We look for the pressure that brings the lattice parameter a of Ge2Sn2TeSe3 (P4/mmm) to 5.79 Å (tolerance 0.01 Å), calculating with WC in GPAW 26.7.0. The available settings are 0, 0.5, 1 and 2 GPa, and no others.

At 0 GPa, the result is 5.85 Å. We are too high at the moment. Since pressure usually shortens the lattice parameters, 0.5 GPa is the sensible next step. It comes out at 5.83 Å.

The direction is right but the step was too short. Going further, to 2 GPa, gives 5.78 Å. Good enough. The search is finished. For exactly 5.79 Å, interpolation between the runs gives roughly 1.700 GPa.